Calculations with PBEsol in VASP 6.6.1 are used to find the pressure at which the mean nearest-neighbour distance of Y2GaInO6 (P-6m2) equals 2.0047 Å within 0.0030 Å. The choice is limited to 0, 4, 8, 12 and 16 GPa, since calculations are possible at these settings and at no others.

First, 0 GPa: the run gives 2.0589 Å. It is known that pressure usually brings the atoms closer together. Because the current value is too high, the next run used 8 GPa and obtained 2.0298 Å. By a straight line through the last two runs, the target lies at about 14.9 GPa. Taking the nearest setting, 16 GPa, the result is 2.0057 Å. Since the result is within the tolerance, the search ends.